Search among oxygen vacancies for a crystal with a given defect formation energy

Among 16 oxygen vacancies, a crystal with a defect formation energy of 3.21 eV, within 0.20 eV, was sought. Candidates were calculated one after another using PBE in VASP. Values of outward shift of the neighbours for each candidate, taken from earlier calculations, were as follows.

| candidate | crystal structure | defect | mean outward shift of neighbours (Å) |
|---|---|---|---|
| ScNbO4 | Cmc2_1 | O vacancy (next to 1 Nb), cell of 23 atoms | 0.19 |
| SiGeO4 | C222_1 | O vacancy (site 1 of 2), cell of 23 atoms | −0.29 |
| LaYAl2O6 | R32 | O vacancy (5-fold site), cell of 39 atoms | 0.00 |
| RhIrO4 | Cmmm | O vacancy (next to 2 Ir and 1 Rh), cell of 23 atoms | −0.11 |
| LiTi2BiO6 | Pmm2 | O vacancy (next to 2 Ti), cell of 29 atoms | 0.05 |
| HfO2 | P4_2/nmc | O vacancy, cell of 23 atoms | −0.07 |
| Li2V3MnO8 | R3m | O vacancy (next to 1 Mn and 3 V), cell of 27 atoms | −0.02 |
| Cd2SeSO8 | Pm | O vacancy (site 2 of 6), cell of 23 atoms | −0.24 |
| Ta2O5 | Pbam | O vacancy (site 1 of 3), cell of 27 atoms | 0.00 |
| GeSnO4 | P2_1/c | O vacancy (next to 1 Ge and 2 Sn), cell of 23 atoms | −0.03 |
| CaH2O2 | – | O vacancy, sheet, cell of 34 atoms | −1.05 |
| InCu7O4 | P2/m | O vacancy (3-fold site), cell of 23 atoms | −0.23 |
| CaPtO3 | Cmcm | O vacancy (4-fold site), cell of 29 atoms | −0.06 |
| Si2N2O | Cmc2_1 | O vacancy, cell of 29 atoms | −0.24 |
| ScTaO4 | Cmmm | O vacancy (next to 2 Sc and 1 Ta), cell of 23 atoms | 0.07 |
| NaO | P-62m | O vacancy (site 1 of 2), cell of 35 atoms | −0.11 |

For oxygen vacancies, earlier results indicated that defect formation energy mostly rose with outward shift of the neighbours, with a larger outward shift of the neighbours giving a higher defect formation energy. Candidates were chosen accordingly.

For the first candidate, the O vacancy in ScNbO4, the calculated defect formation energy was 5.10 eV. The result was above the target, so the next candidate had a smaller outward shift of the neighbours. This was the O vacancy in CaPtO3 (−0.06 Å), which gave 2.66 eV. Being too low, the value called for a crystal with a larger outward shift of the neighbours. The O vacancy in LaYAl2O6, at 0.00 Å, was chosen and gave 6.25 eV. Being too high, the value called for a crystal with a smaller outward shift of the neighbours. The O vacancy in GeSnO4, at −0.03 Å, was chosen and gave 3.22 eV. Its result lay close enough to the target of 3.21 eV, so this was the crystal that was looked for.